Searching among crystals of space group P4/mmm for a given bulk modulus

The target is a bulk modulus of 155 GPa, within 6 GPa, among 11 crystals of space group P4/mmm. Each candidate is calculated separately with PET-OMat-S in UPET.

The table lists the volume per atom of each candidate from earlier calculations.

| candidate | volume per atom (Å³) |
|---|---|
| Zr2ZnPd | 18.708 |
| Ta2CoCu | 14.634 |
| K2HfMoO6 | 13.389 |
| TiTaC2 | 10.747 |
| Ti2SnBrN3 | 13.442 |
| Mg4SiGe | 21.700 |
| TiNbAl2Co4 | 12.853 |
| Sr2TaVO6 | 13.050 |
| SnPbTe2 | 34.282 |
| ScGaN2 | 10.832 |
| ZnAl3Pt12 | 15.055 |

The choice is guided by earlier results for crystals of space group P4/mmm: where the volume per atom is larger, values of bulk modulus are mostly lower. The first candidate is K2HfMoO6, with a bulk modulus of 146 GPa. The value is too low, so TiNbAl2Co4 is tried next for its smaller volume per atom of 12.853 Å³. It gives 179 GPa. This is above the target. A candidate with a larger volume per atom should help, and Sr2TaVO6 has one, at 13.050 Å³. Its result is 153 GPa. That meets the target of 155 GPa, and the search stops after three runs.